Among 12 crystals that contain aluminium, the aim is one with a formation energy of −0.67 eV/atom, within 0.03 eV/atom. Candidates are calculated one after another with PBEsol in GPAW 26.7.0. Earlier calculations already give the mean nearest-neighbour distance of every candidate. They are listed below.

```
candidate    structure  mean nearest-neighbour distance (Å)
Li4AlCu2Ag        R-3m                               2.5660
AlIn              Cmmm                               3.0359
Zn4AlGa7          Amm2                               2.5838
Al2Cd4AgIr         R3m                               2.6873
Al2PN              R3m                               2.0320
Al2GaAu3Te6         Cm                               2.6377
Mn2AlGaGe2        P4mm                               2.5058
AlBP2           Pmc2_1                               2.0792
CeAlGe          I4_1md                               2.6923
Al6AsP5           P3m1                               2.3762
Ti2AlCu           P3m1                               2.6587
Al3GaF12         Im-3m                               1.8129
```

Earlier results for crystals that contain aluminium point to a rule that holds for most of them: a larger mean nearest-neighbour distance goes with a higher formation energy. The candidates were picked on that basis.

Mn2AlGaGe2 comes first. The calculation gives −0.19 eV/atom. The result is above the target, so I took Al6AsP5, with a smaller mean nearest-neighbour distance of 2.3762 Å. It gives −0.55 eV/atom. Above the target. AlBP2 has a smaller mean nearest-neighbour distance, 2.0792 Å, and gives −0.30 eV/atom. Contrary to expectation from mean nearest-neighbour distance, the result for AlBP2 lies further from the target. The search continues with another candidate. Since the value is too high, the next choice is Al2PN, whose mean nearest-neighbour distance is smaller at 2.0320 Å. The result is −0.67 eV/atom. This is the crystal I was looking for, so the search ends here.